# Finding the biaxial strain in the (10-10) plane that gives Ti3Nb3Al2C4 (P-3m1) the wanted volume per atom

For Ti3Nb3Al2C4 (P-3m1), we search for the biaxial strain in the (10-10) plane that gives a volume per atom of 12.6 Å³, within 0.1 Å³. Each run uses PBE in GPAW 26.7.0. Only -3, -1.5, 0, +1.5 and +3 % are available as settings for the runs.

We begin with 0 %, which gives 13.2 Å³.
So far the result is too high. We know that stretching a crystal usually gives it more volume, so the next run uses −3 % and gives 12.6 Å³.
With this result inside the tolerance, the search is complete.